We are looking for a crystal among 13 crystals of space group P4/mmm that contain tungsten with a c-axis Drude plasma energy of 5.38 eV, give or take 0.10 eV. Each candidate is calculated in turn with PBEsol in the unnamed code.

Earlier calculations give the Fermi velocity for each candidate:

```
candidate,mean Fermi velocity (×10⁵ m/s)
TaVW2,5.9
CuW,5.0
RhW,7.6
TiIr2W,4.2
V3W,4.0
Cu2PtW,2.8
Nb3W,5.6
Ti3W,3.0
TaRhW2,4.1
IrW,8.0
AlCo2W,3.9
AgIr2W,5.3
CoW,5.2
```

In earlier results for crystals of space group P4/mmm that contain tungsten, the crystals with a higher c-axis Drude plasma energy were mostly the ones with a higher Fermi velocity, so we use the Fermi velocity to guide the search.

First up is Cu2PtW, with a c-axis Drude plasma energy of 3.43 eV.

The result is below the target, so we move to a higher Fermi velocity and try CoW, at 5.2 ×10⁵ m/s. It gives 5.58 eV.

A straight line through the last two results puts the target at a Fermi velocity of about 5.0 ×10⁵ m/s. Of the candidates left, CuW comes nearest (5.0 ×10⁵ m/s), and it gives 5.35 eV.

This crystal meets the target of 5.38 eV within the tolerance, and the search ends.